Which of 10 crystals of space group P3m1 has a density of 4.709 g/cm³ within 0.300 g/cm³? To answer this, the density was calculated candidate by candidate using MACE-MPA-0 in MACE.

The mean atomic mass of each candidate, known beforehand, is listed below.

```
candidate  mean atomic mass (u)
Co3Ni4Si4                 47.63
Ti2NbSiC4                 33.10
NbMo7N8                   54.79
Ta2Mo2CN3                 75.98
Si4SnC3                   33.39
MnZnO2                    38.08
TaMo5N6                   62.06
TiNbW3N5                  76.23
CdSiSeC                   57.87
Nb3VC2                    58.95
```

The choice of candidates relied on earlier results for crystals of space group P3m1, in which the density is mostly higher where the mean atomic mass is higher. The calculation for TiNbW3N5, taken first, yields 12.645 g/cm³. To lower the result, a candidate with a lower mean atomic mass was selected: Si4SnC3, with 33.39 u. It gives 4.147 g/cm³. Connecting the last two results by a straight line gives a mean atomic mass of about 36.22 u for the target. The next candidate, MnZnO2 (38.08 u), gives 4.777 g/cm³. This crystal is the one sought, and the search ends after three runs.